Formation energy search among crystals of space group Pmma

The formation energy of 11 crystals of space group Pmma is calculated one by one with PBEsol (Quantum ESPRESSO) until one reaches −3.279 eV/atom within 0.100 eV/atom. Mean atomic mass is available for every candidate:

```
candidate,mean atomic mass (u)
FeNi2Pt,92.08
NbIr,142.56
LaZrNO2,55.23
ScAl2GaO6,26.46
TaNbC2,74.47
LaTiNO2,46.56
LaHfNO2,72.68
VPt,123.01
ZrTiO4,33.85
NbRh,97.91
TlPbBrCl2,112.48
```

For crystals of space group Pmma, earlier results give a trend: where the mean atomic mass is higher, the formation energy is mostly higher. The choice of candidates follows this.

1. The first candidate, NbIr, gives −0.502 eV/atom.
2. Too high, so the search moves to a lower mean atomic mass. LaZrNO2, with 55.23 u, gives −2.735 eV/atom.
3. Linear estimate puts the mean atomic mass at about 33.95 u, so ZrTiO4 (33.85 u) is next. It gives −3.305 eV/atom.

That meets the target of −3.279 eV/atom, so this crystal is the one looked for. Stopped after three runs.